We searched 11 crystals of three elements for one with a band gap of 5.1 eV, to within 0.2 eV. Candidates were calculated one after the other with PBE+D3 in Quantum ESPRESSO. Before the search, the mean atomic mass of each candidate was already available. It is listed below.

```
candidate         structure  mean atomic mass (u)
ZnCdTe2               P-4m2                 108.2
Na2AuP                 Cmcm                  68.5
MgZnO2               P4/mmm                  30.4
BaLiF3     cubic perovskite                  40.3
Sb2TeSe2                R3m                 105.8
Zn3CdSe4              P-43m                  78.1
BaLiH3     cubic perovskite                  29.5
Cd2TeSe                 R3m                 107.8
CaCO3                  R-3c                  20.0
CaCuO2               P4/mmm                  33.9
ZnPbTe2               P-4m2                 131.9
```

The choice is guided by earlier results for crystals of three elements: those with a higher mean atomic mass mostly have a smaller band gap. We started with Sb2TeSe2, which gives 0.3 eV. Since the result is too low, we moved to a lower mean atomic mass and calculated CaCO3 (20.0 u), obtaining 5.1 eV. With 5.1 eV, the result for CaCO3 is within the tolerance, and the search ends after two runs.